The task is to find the pressure at which the density of MgCuPCl (Pmm2) reaches 2.95 g/cm³, within 0.02 g/cm³. We answer this with PBE calculations in GPAW 26.7.0. You can pick from 0, 1.5, 3 and 6 GPa, and no other settings are possible for the runs.

The first setting is 0 GPa, which gives 2.80 g/cm³. It helps to remember that pressure raises the density. Our value is too low, so 1.5 GPa is the next setting on the right side, and it gives 2.94 g/cm³. That is close enough to 2.95 g/cm³, and the search ends after two runs.